Using PBE in Quantum ESPRESSO, we calculate the effective hole mass of 11 crystals that contain silicon one by one until a value of 0.49 mₑ, within 0.09 mₑ, turns up.

We start from the band gap of each candidate, known from earlier calculations:

```
candidate           band gap (eV)
Mg2SiSnN4 (I-4)              2.04
ZrSi2GeN4O2 (P1)             3.22
SiAs2O5 (Cmc2_1)             3.07
Y3Si6N11 (P4bm)              3.10
HfSi4GeN8 (Pm)               2.77
BeCdSi2P4 (I-4)              1.36
HfTiSiGeO8 (I-4m2)           2.70
GeSiC2 (P6_3mc)              1.84
SiAs2O7 (P6_3/m)             2.86
HfSi2SnO8 (P1)               3.37
HfSiO4 (I4_1md)              3.28
```

Earlier results for crystals that contain silicon point to a trend. A larger band gap mostly comes with a larger effective hole mass, so we pick candidates accordingly.

1. The calculation for Mg2SiSnN4, our first candidate, gives an effective hole mass of 1.09 mₑ.
2. The value is above the target. A smaller band gap is therefore sought, and BeCdSi2P4 (1.36 eV) is calculated next, giving 0.31 mₑ.
3. The result is below the target, which points to a crystal with a larger band gap. For GeSiC2, with a band gap of 1.84 eV, the value obtained is 0.54 mₑ.

This crystal meets the target, and the search ends after three runs.